Here I determine the pressure at which Li6SeC (P-6m2) reaches a density of 2.33 g/cm³, within 0.02 g/cm³, by calculation with r2SCAN in GPAW 26.7.0. For the calculations, I am limited to 0, 3, 6 and 12 GPa.

I start at 3 GPa, which gives 2.20 g/cm³. The result is too low. I know that pressure raises the density, so the next setting is 12 GPa. It gives 2.54 g/cm³. From the last two points, a straight line gives roughly 6.4 GPa. The closest setting I can use is 6 GPa, and it gives 2.33 g/cm³. The result lies within the tolerance, and I end the search.